### Finding a crystal with a wanted effective hole mass among crystals of three elements

The task is to find which of 12 crystals of three elements comes to an effective hole mass of 1.90 mₑ, allowing 0.07 mₑ. The candidates are calculated with LDA in VASP 6.6.1, one at a time. The table below lists the band gap of each candidate, taken from earlier calculations.

| candidate | structure | band gap (eV) |
|---|---|---|
| Li2CN2 | I4/mmm | 3.428 |
| MgCdO2 | P4/nmm | 0.788 |
| CaHfO3 | Pnma | 4.462 |
| Ga5As3P2 | I-4m2 | 1.001 |
| Zn5TeS4 | I-4m2 | 1.050 |
| WSb2O6 | Aea2 | 1.098 |
| Mn2SiO4 | I-42m | 0.790 |
| YNiSb | half-Heusler | 0.300 |
| AlIn5N6 | P31m | 0.379 |
| NaPF4 | R-3m | 3.252 |
| YAlN2 | I4_1/amd | 0.997 |
| GaInN2 | Pmc2_1 | 0.633 |

Earlier results for crystals of three elements show that those with a larger band gap mostly also have a larger effective hole mass. This was used to guide the choice of candidates. Starting with MgCdO2, the effective hole mass comes out as 0.70 mₑ. The result lies below the target, so NaPF4 is tried next, as its band gap is larger (3.252 eV). It gives 3.47 mₑ. The value is too high. The next choice is therefore WSb2O6, which has a smaller band gap of 1.098 eV, and its result is 1.94 mₑ. This result is close enough to the target of 1.90 mₑ, so the search ends with this crystal after three runs.